We look for the thickness of a film with (100) faces at which PdPt (P4/nmm) has a mean nearest-neighbour distance of 2.663 Å (to within 0.002 Å), using EAM in LAMMPS. Runs can be performed at 4.1, 5.5, 6.9 and 8.2 Å, but not at any intermediate setting.

At 8.2 Å, the first result is 2.670 Å.

The first run used an end setting of the range and gave a value that is too high, so only settings on one side remain. We therefore continue with 5.5 Å, which gives 2.644 Å.

With the target between the values at 5.5 Å and 8.2 Å, we run at 6.9 Å and get 2.663 Å.

This matches the target of 2.663 Å within the tolerance, so the search ends.